Calculations with PBE, performed in GPAW, are used to locate the biaxial strain in the (0001) plane at which Si9SnC2 (P3) has a volume per atom of 16.94 Å³, within 0.06 Å³. Calculations are available only at the following settings: -2, -1, 0, +1 and +2 %.

At 0 %, the starting point, the calculation returns 17.49 Å³.

It is well established that stretching a crystal usually gives it more volume. As the current result was too high, the setting -1 % was the sensible next choice, and it returned 17.20 Å³.

A straight line through the previous two results meets the target at approximately -1.9 %. Running at the nearest available setting, -2 %, gives 16.92 Å³.

This meets the target within the tolerance, and three runs were needed in all.